# Selection of a crystal by volume per atom from crystals of space group Pm-3m

The aim is to find which of 12 crystals of space group Pm-3m has a volume per atom of 10.06 Å³, within 1.00 Å³. The volume per atom is calculated with PBE in VASP 6.6.1, one candidate at a time.

The mean atomic mass of each candidate is already known:

| candidate | mean atomic mass (u) |
|---|---|
| Mg3ScBr3 | 51.1 |
| CdC6 | 26.4 |
| MgZn3O4 | 35.6 |
| NaBe4 | 11.8 |
| SiS4 | 31.3 |
| ScNi3Ir | 82.7 |
| TeI6 | 127.0 |
| Na4Pd | 39.7 |
| Si2B3 | 17.7 |
| TiW3C4 | 80.9 |
| Na3ZrHf | 67.7 |
| Zn2Ag3 | 90.9 |

Among crystals of space group Pm-3m, a higher mean atomic mass has mostly gone with a larger volume per atom in earlier results. The search uses this as a guide.

CdC6 comes first and gives 8.56 Å³.

To raise the result, MgZn3O4 is chosen for its higher mean atomic mass of 35.6 u. It gives 10.06 Å³.

This lies within tolerance, so this crystal is the one sought.